## Which of the crystals that contain nitrogen has the minimum direct gap we want

Here is how I searched the 13 crystals that contain nitrogen for one with a minimum direct gap of 1.7 eV, to within 0.3 eV. Each minimum direct gap was calculated separately with G0W0@LDA in ABINIT. The geometries come from an earlier relaxation with PBE, not from these calculations.

For every candidate the mean atomic mass was already available, as the table below shows.

| candidate | mean atomic mass (u) |
|---|---|
| Sc2InN3 (P-3m1) | 41 |
| Be2InN2Cl (P-6m2) | 33 |
| GaAlN2 (P3m1) | 31 |
| GaN (zinc blende) | 42 |
| ScN (P6_3/mmc) | 29 |
| BN (wurtzite) | 12 |
| InBN2 (P3m1) | 38 |
| YScAlN3 (P3m1) | 34 |
| YAlN2 (P4/mmm) | 36 |
| GaN (P6_3/mmc) | 42 |
| Al2GaN3 (P3m1) | 28 |
| BN (zinc blende) | 12 |
| Sc2GaN3 (P-3m1) | 34 |

In earlier results for crystals that contain nitrogen, the ones with a higher mean atomic mass mostly have a smaller minimum direct gap, so I picked candidates with that in mind.

To begin with I took ScN, which gave 2.3 eV.

Being too high, the result pointed to a crystal with a higher mean atomic mass. That was GaAlN2, at 31 u, with a result of 4.1 eV.

Contrary to the rule of thumb, GaAlN2 took the value further from the target, which shows that the mean atomic mass does not decide everything. The search went on nonetheless. Since the result was above the target, I moved to InBN2, with a higher mean atomic mass of 38 u, and got 1.6 eV.

That matches 1.7 eV, so this crystal is the one the search was after.